### Which share of Sc replaced by Zr gives Sc4GaIn (P-6m2) the wanted volume per atom

We look for the share of Sc replaced by Zr that brings the volume per atom of Sc4GaIn (P-6m2) to 21.517 Å³ (tolerance 0.040 Å³), calculating with MACE-MPA-0 in MACE 0.3.16. Settings available for runs: 0, 25, 50, 75 and 100 %. Intermediate values are not covered.

At 100 %, the calculation gives 21.245 Å³. 50 % is tried next and gives 21.533 Å³. It was the only direction left, because the first run used an extreme setting and its value was too low. With this result inside the tolerance, the search is complete. Exactly 21.517 Å³ would need about 52.8 %, interpolated from the runs.